Calculations with r2SCAN in the unnamed code were used to determine at which share of Pb replaced by Hg the density of SnPb3S4 (Cmmm) comes to 7.8 g/cm³, within 0.1 g/cm³. Runs are available at 0, 33.3, 66.7 and 100 % and at no other settings, which means the setting in question can only be one of these.

Starting at 0 %, the calculation gives 6.9 g/cm³.

The first run sat at one end of the available settings, and its value came out too low. That left settings on one side only, so the search moved to 66.7 %, which gave 7.7 g/cm³.

That is close enough to 7.8 g/cm³ to fall within the tolerance, and no further runs were needed.